The question was which of 8 crystals that contain tin had a mean nearest-neighbour distance of 2.8711 Å, within 0.0400 Å. The mean nearest-neighbour distance was calculated for one candidate at a time with LDA in CP2K 2026.2.

Below, the already known mean atomic mass is listed for every candidate.

```
candidate,structure,mean atomic mass (u)
ZnSnP2,I-42d,62
MoSnO5,Amm2,42
GeSn3Se8,C2/m,88
GeSnC4,P3m1,40
NiAg2Sn,Pm,98
SnPb2TeS2,Imm2,121
SnAs2Te2Se2,R3m,97
CsRbSnI6,I-4m2,122
```

In earlier results for crystals that contain tin, those with a higher mean atomic mass tended to have a larger mean nearest-neighbour distance. Candidates were chosen with this in mind.

1. For the first candidate, GeSnC4, the result was 1.8022 Å.
2. To raise the value, SnPb2TeS2 was calculated next, its mean atomic mass being 121 u and thus higher. The result was 2.8990 Å.

The crystal therefore met the requirement, and the search stopped here.